Matching a wanted maximum zone-centre phonon frequency without LO shift within crystals of space group Cm

Which of these 12 crystals of space group Cm comes to a maximum zone-centre phonon frequency without LO shift of 906.56 cm⁻¹, within 20.00 cm⁻¹? Each is calculated in turn with r2SCAN using the unnamed code.

For each candidate, the volume per atom is already known from previous calculations:

| candidate | volume per atom (Å³) |
|---|---|
| CaMg2ZnCd2O6 | 14.1 |
| NbIn2SbO8 | 14.2 |
| CaMg2ZnCd2Se6 | 27.9 |
| B4SbAsP2 | 13.7 |
| CdAu2PbTeS3 | 27.2 |
| Sc2SiSnO7 | 12.9 |
| Mg4Te3S | 30.7 |
| AlIn2As2P | 25.5 |
| AlGaIn2As4 | 25.5 |
| Ga3BSb3N | 21.9 |
| CaMg2ZnCd2S6 | 24.3 |
| Li2MgSiSe3S | 22.5 |

Within crystals of space group Cm, earlier results link a larger volume per atom to a lower maximum zone-centre phonon frequency without LO shift in most cases. This points the search to the next candidate.

Starting with AlGaIn2As4, we obtain a maximum zone-centre phonon frequency without LO shift of 350.31 cm⁻¹.

This is too low, so a crystal with a smaller volume per atom is next: Sc2SiSnO7, with 12.9 Å³. It gives 1075.51 cm⁻¹.

Based on a straight line through the last two values, the target lies at a volume per atom of approximately 15.8 Å³. The closest candidate not yet calculated is NbIn2SbO8, at 14.2 Å³, and its result is 897.29 cm⁻¹.

Its value matches the target of 906.56 cm⁻¹ within the tolerance, so this is the crystal the search looked for.